GeS (Pnma), band gap. Want 0.90 eV, within 0.02 eV. Will scan biaxial strain in the (100) plane. LDA calculations in GPAW. Note on geometry. Relaxed earlier with rev-vdW-DF2, a different method. Settings are limited to -1.5, -1, -0.5 and 0 %. Other values cannot be run.

First calculation at 0 % gives 1.00 eV.

The value from the first run was too high. That run was already at an end of the available settings. So the search moves to the one side left. Next is -0.5 %, with 0.89 eV. That is within the tolerance. We stop here.